Target strain normal to the plane of Yb2SO (P4/mmm): scan over biaxial strain in the (001) plane

The aim was to find the biaxial strain in the (001) plane at which the strain normal to the plane of Yb2SO (P4/mmm) reached −0.32 %, within 0.07 %. This was answered with MACE-MPA-0+D3(BJ) calculations in MACE 0.3.16. The set of settings was fixed in advance at -2, -1, +1 and +2 %, so runs could be made at these values only.

A first run at +2 % gave −0.56 %. So far the value had been too low. It is known that a crystal that is stretched in a plane usually gets thinner across it. On that basis +1 % was chosen next, and it gave −0.32 %. The result fell within the tolerance, and no further runs were needed.